### Search over pressure for a target density in CdCu2SiTe4 (I-42m)

Using GPAW with PBEsol, runs for CdCu2SiTe4 (I-42m) at different values of pressure are made until the density comes within 0.030 g/cm³ of 6.319 g/cm³. Of all possible settings, only 0, 2, 4 and 8 GPa can be used in a run.

First run at 0 GPa: 5.932 g/cm³.

With the value too low and the fact that pressure raises the density, 4 GPa is the next setting to run. It yields 6.304 g/cm³.

Close enough to 6.319 g/cm³. Done after two runs.